# RuO4 (C2/c): adjusting the biaxial strain in the (100) plane to match a given volume per atom

Let us find the biaxial strain in the (100) plane at which RuO4 (C2/c) reaches a volume per atom of 15.07 Å³, to within 0.03 Å³. We try settings one at a time, calculating each with VASP 6.6.1 at the rev-vdW-DF2 level. Keep in mind that results can be obtained for -3, -2, -1 and 0 % only, so those are the settings we can check.

Our first try is at -2 %, and it comes out at 14.85 Å³.

So far the result is too low. Here it helps that stretching a crystal usually gives it more volume. Following that, we move to -1 %, which gives 15.08 Å³. The result falls within the tolerance, so the search is finished after two runs.